### Finding the biaxial strain in the (0001) plane that gives Ta5W2C7 (R-3m) a chosen mean nearest-neighbour distance

Which biaxial strain in the (0001) plane gives Ta5W2C7 (R-3m) a mean nearest-neighbour distance of 2.2275 Å, within 0.0009 Å? To find out, we calculate the mean nearest-neighbour distance with PET-OMat-S in UPET at several settings. We can carry out runs at 0, +0.75, +1.5 and +2.25 % and at no other settings.

Starting at 0 %, we find 2.2094 Å. So far the value is too low. Physics gives a clear hint here: stretching a crystal usually moves its atoms apart. Following that hint, we move to +0.75 % and obtain 2.2148 Å. The last two points, joined by a straight line, reach the target at about +2.51 %. At +2.25 %, the nearest setting, the result is 2.2278 Å. The search is finished, since this value is close enough to 2.2275 Å. It took three runs.